Task: find the biaxial strain in the (0001) plane at which ZnSnO3 (R3c) has a minimum direct gap of 2.47 eV, within 0.01 eV. The runs use HSE06@PBE in GPAW. The crystal structures were relaxed beforehand with a different method, PBE. Runs are possible only at 0, +1, +2 and +3 %.

Start at 0 %. The result is 2.76 eV. The first value was too high, and it came from an end setting. Only one direction is open. The next run uses +1 % and gives 2.68 eV.

From the last two runs, a straight line puts the target at about +3.6 %. The nearest setting is +3 %. There we get 2.47 eV. This is within the tolerance. The search ends.